**Selecting among crystals of the Cu3Au type by density**

Among 14 crystals of the Cu3Au type, the one with a density of 6.0 g/cm³, within 0.5 g/cm³, was sought by calculating one candidate after another with PBE in VASP. For every candidate, the table below gives the mean atomic mass, which was known beforehand.

| candidate | mean atomic mass (u) |
|---|---|
| Tl3Cl | 162.15 |
| Ta3Cr | 148.71 |
| Os3C | 145.68 |
| CuAs3 | 72.08 |
| RbBi3 | 178.10 |
| RuB3 | 33.38 |
| Cs3Hf | 144.31 |
| Be3S | 14.77 |
| CuSb3 | 107.21 |
| MoH3 | 24.74 |
| ZnBr3 | 76.27 |
| YB3 | 30.33 |
| Sc3Mo | 57.70 |
| Na3Sc | 28.48 |

For crystals of the Cu3Au type, previous results indicate that the density is mostly higher when the mean atomic mass is higher, and the search made use of this.

The first calculation, for RuB3, gives a density of 6.8 g/cm³. Being too high, the result leads to MoH3, a candidate with a lower mean atomic mass of 24.74 u. Its calculation gives 6.7 g/cm³. The value is too high, which points to a crystal with a lower mean atomic mass, and Be3S, whose mean atomic mass is 14.77 u, yields 2.3 g/cm³. No untried candidate lies in the range where the search now points. The results so far, read together with the guiding rule, indicate a mean atomic mass between 14.77 u and 24.74 u for the wanted crystal, and every candidate not yet computed lies outside it. The search therefore concludes here, with MoH3 at 6.7 g/cm³ as the closest result.